**Among crystals that contain titanium, a crystal with the right density of states near the Fermi level**

This search aims to find which of 13 crystals that contain titanium reaches a density of states near the Fermi level of 1.326 states/eV per atom, to within 0.030 states/eV per atom. The calculations use PBE in CP2K 2026.2, one crystal after another.

The table below gathers the volume per atom of each candidate, taken from earlier calculations.

```json
[
  {"candidate": "ZrTiC2", "structure": "P-6m2", "volume per atom (Å³)": 11.577},
  {"candidate": "NaTiO2", "structure": "R-3m", "volume per atom (Å³)": 10.721},
  {"candidate": "TiAl2", "structure": "Cmmm", "volume per atom (Å³)": 15.959},
  {"candidate": "TiAg3", "structure": "Cu3Au type", "volume per atom (Å³)": 18.055},
  {"candidate": "TiNbAl3NiRu4", "structure": "Amm2", "volume per atom (Å³)": 14.202},
  {"candidate": "Ti2CdSi", "structure": "Pmmm", "volume per atom (Å³)": 16.690},
  {"candidate": "HfTiMo2", "structure": "P2/m", "volume per atom (Å³)": 17.229},
  {"candidate": "Ti3MoSi3Ge", "structure": "Pm", "volume per atom (Å³)": 15.062},
  {"candidate": "Ti2CuAu", "structure": "P4mm", "volume per atom (Å³)": 15.809},
  {"candidate": "Ti2NbMoC4", "structure": "P2/m", "volume per atom (Å³)": 10.443},
  {"candidate": "TiTaW2", "structure": "P4mm", "volume per atom (Å³)": 16.640},
  {"candidate": "HfTiSi2Ge2", "structure": "F222", "volume per atom (Å³)": 16.309},
  {"candidate": "Ti2Al5Ni", "structure": "P2", "volume per atom (Å³)": 15.479}
]
```

For crystals that contain titanium, previous calculations show that those with a larger volume per atom usually also have a higher density of states near the Fermi level, and the search makes use of this trend.

The calculation begins with ZrTiC2 and returns 0.136 states/eV per atom.

That is too low, so the next candidate should have a larger volume per atom: TiAg3, with 18.055 Å³. It gives 1.335 states/eV per atom.

The result sits close enough to the target to settle the matter, and the search ends with this crystal after two runs.